The task is to locate the biaxial strain in the (11-20) plane at which Mg2SeS (R-3m) reaches an in-plane stress of -1.84 GPa, with a tolerance of 0.40 GPa. Calculations were done with PBEsol+D3(BJ) in SIESTA. Runs are available only at -2.4, -1.2, +1.2 and +2.4 %.

At +2.4 %, the starting point, the result is 3.57 GPa.

Current result: too high. It is known that more stretching needs more tensile stress. That points to +1.2 %, which gives 1.85 GPa.

The next setting comes from a straight line through the last two runs, which hits the target at roughly -1.4 %. Nearest available is -1.2 %, with -1.99 GPa.

This lies within tolerance of the target of -1.84 GPa, and the search ends after three runs.